Using PBE in VASP, we search for the strain along [100] under uniaxial stress at which the band gap of AlGaInN3 (Cm) equals 1.31 eV within 0.01 eV. The available runs cover -2.4, -1.2, 0, +1.2 and +2.4 %, and no other settings.

The calculation at -2.4 % comes out at 1.37 eV. With 0 %, the next run gives 1.24 eV. This is the only direction left, because the first run used the last setting at one end of the range and its value was too high.

From a straight line through the last two points, the target should lie near -1.3 %. The closest setting we can use is -1.2 %, and there the result is 1.31 eV. The result is within the tolerance, and the search is finished after three runs.